# Searching among crystals of three elements for a given Young's modulus

Here we search 12 crystals of three elements for a Young's modulus of 47 GPa, allowing 10 GPa either way. Every calculation is a PET-MAD-S 1.6 run in UPET 0.3.1, made for one candidate before moving on. The following table lists the volume per atom of the candidates, as found in earlier calculations.

| candidate | structure | volume per atom (Å³) |
|---|---|---|
| Pb2NCl | R-3m | 22.877 |
| Si3Ge3N8 | Cc | 11.368 |
| Zr7C3N4 | R-3m | 12.587 |
| InTl3C3 | P-6m2 | 19.998 |
| Al2GaP3 | Imm2 | 20.437 |
| HfSnC2 | P-4m2 | 16.014 |
| AlCuAu2 | I-4m2 | 15.235 |
| NaAgBr2 | P3m1 | 25.217 |
| GeSn2Pb | P-4m2 | 33.634 |
| La3TlC | Pm-3m | 28.186 |
| Cu3Ag3Sn2 | Pm | 16.508 |
| VMoN2 | Imm2 | 9.327 |

For crystals of three elements, earlier results indicate that the Young's modulus is mostly lower where the volume per atom is larger. We let this steer the search. Starting with VMoN2, the calculation gives 449 GPa. The result is above the target. The next candidate should have a larger volume per atom, and La3TlC, at 28.186 Å³, gives 103 GPa. From a linear estimate, a volume per atom of about 31.238 Å³ should hit the target. Of the remaining crystals, GeSn2Pb is closest at 33.634 Å³, and its result is 48 GPa. That matches the target of 47 GPa, so this crystal is the one sought.